Out of 10 crystals of space group I4_1/a, which one has a lattice parameter a of 4.99 Å (within 0.02 Å)? To find out, we calculated the lattice parameter a for the candidates one after the other, using PBEsol in ABINIT. The known mean atomic mass values of the candidates are these:

| candidate | mean atomic mass (u) |
|---|---|
| MoPbO4 | 61.19 |
| VAlO4 | 23.65 |
| BaMoO4 | 49.55 |
| SrMoO4 | 41.26 |
| LiLuF4 | 42.98 |
| CaMoO4 | 33.34 |
| LiYF4 | 28.64 |
| YTaO4 | 55.64 |
| LuVO4 | 48.32 |
| VInO4 | 38.29 |

Earlier results for crystals of space group I4_1/a show that those with a higher mean atomic mass mostly have a larger lattice parameter a. We used this to guide which candidate to try.

We started with CaMoO4, which gives 5.20 Å. The value is above the target, so we picked VAlO4, which has a lower mean atomic mass (23.65 u). Its result is 4.51 Å. A straight line through the last two results puts the target at a mean atomic mass of about 30.39 u. Of the candidates left, LiYF4 comes nearest (28.64 u), and it gives 5.16 Å. We made three runs in total and did not find the crystal we were after. From what we have seen so far, and following the rule that guided the search, its mean atomic mass should be somewhere between 23.65 u and 28.64 u. Unfortunately, no candidate we have not tried yet lies between those two values. The best we managed was 5.16 Å, for LiYF4.